For Zr2Al (I4/mcm), the aim is a mean nearest-neighbour distance of 2.8380 Å within 0.0008 Å, reached by varying the biaxial strain in the (001) plane. The runs use r2SCAN in GPAW 26.7.0. Runs can be carried out at -1, -0.5, 0, +0.5 and +1 %, and at no other setting.

The opening run is made at 0 % and gives 2.8498 Å.

The value obtained so far is too high. Since stretching a crystal usually moves its atoms apart, the next run uses -0.5 %, which gives 2.8441 Å.

A straight line through the last two runs reaches the target at about -1.04 %. The nearest available setting is -1 %, which gives 2.8376 Å.

This is within the tolerance, and the search ends after three runs.